This section searches 12 crystals that contain zinc for an electron mean free path at 300 K of 11.44 nm, within 1.00 nm. Each candidate is calculated in turn with r2SCAN in the unnamed code. Earlier calculations give the Drude plasma energy for every candidate. They are listed below.

| candidate | Drude plasma energy (eV) |
|---|---|
| Y3Mg2Zn (P-3m1) | 3.6 |
| Y3Zn2Cu (P4/mmm) | 3.9 |
| ZnNiSb (half-Heusler) | 6.8 |
| Ti3Zn2W (P4/mmm) | 3.4 |
| Y3Zn2Ag (P4/mmm) | 3.7 |
| ZnNi (P4/mmm) | 6.5 |
| Zn2InN (R-3m) | 4.9 |
| LiZn (Fd-3m) | 8.1 |
| Y3Zn2Au (P4/mmm) | 3.8 |
| ZnIn2 (fluorite) | 8.6 |
| ZnPd (P4/mmm) | 7.4 |
| ZnPt3 (Cu3Au type) | 6.6 |

Among crystals that contain zinc, a higher Drude plasma energy mostly goes with a longer electron mean free path at 300 K. The search uses this to pick candidates. A first calculation for Y3Mg2Zn yields an electron mean free path at 300 K of 2.94 nm. This result is too low. A crystal with a higher Drude plasma energy is therefore next. This is Zn2InN, with a Drude plasma energy of 4.9 eV. It gives 5.31 nm. By a straight line through the last two points, the target lies near a Drude plasma energy of 8.3 eV. Of the candidates left, LiZn is closest, with 8.1 eV. It yields 12.19 nm. This is within the tolerance. This crystal is the one sought.